From a pool of 8 crystals that contain zinc, one candidate at a time is calculated with SevenNet-0 in SevenNet 0.13.0, with the goal of finding a formation energy of −0.529 eV/atom to within 0.080 eV/atom.

The table below gives the mean nearest-neighbour distance of each candidate, taken from previous calculations.

\begin{tabular}{lr}
\hline
candidate & mean nearest-neighbour distance (Å) \\
\hline
MgZn3Cd2O6 (R3) & 2.028 \\
Zn2CdSnO4 (Pm) & 2.058 \\
HfZnO3 (R3c) & 2.030 \\
ZnCd3Se4 (P-43m) & 2.577 \\
ZrZn2Cu3 (P-3m1) & 2.540 \\
Zn5Te4Se (R3m) & 2.618 \\
Mg5ZnO6 (Cm) & 2.029 \\
Y4ZnAs4O (P-43m) & 2.334 \\
\hline
\end{tabular}

For crystals that contain zinc, earlier data suggest that the formation energy is mostly higher where the mean nearest-neighbour distance is larger, which is used to direct the search.

The search starts with HfZnO3, yielding −2.672 eV/atom.

Since the result lies below the target, the next candidate should have a larger mean nearest-neighbour distance. The choice is Zn5Te4Se (2.618 Å), giving −0.526 eV/atom.

The target is reproduced within the tolerance, and this crystal is accordingly selected.